# A target bulk modulus among crystals of space group P-43m

Which of 10 crystals of space group P-43m has a bulk modulus of 185.66 GPa, within 2.00 GPa? To find out, we run PET-OMAD-S calculations in UPET, one candidate per run. From earlier calculations we already know the mean nearest-neighbour distance of each candidate:

| candidate | mean nearest-neighbour distance (Å) |
|---|---|
| Cu4Br3Cl | 2.34 |
| Na3VTe4 | 2.72 |
| Si7Sn | 2.39 |
| Ge7C | 2.21 |
| Al3InP4 | 2.40 |
| ZnCu3S4 | 2.24 |
| SiGe3C4 | 1.93 |
| LuPtBi | 2.85 |
| Na2Zn3Te4 | 2.77 |
| Si5Sn3 | 2.46 |

We can lean on earlier results here. For crystals of space group P-43m, a larger mean nearest-neighbour distance mostly comes with a lower bulk modulus.

We start with Na3VTe4, whose bulk modulus comes out as 6.42 GPa. The result lies below the target. The next candidate therefore has a smaller mean nearest-neighbour distance, namely SiGe3C4 at 1.93 Å, and gives 186.69 GPa. Here we have it: this crystal is the one we wanted.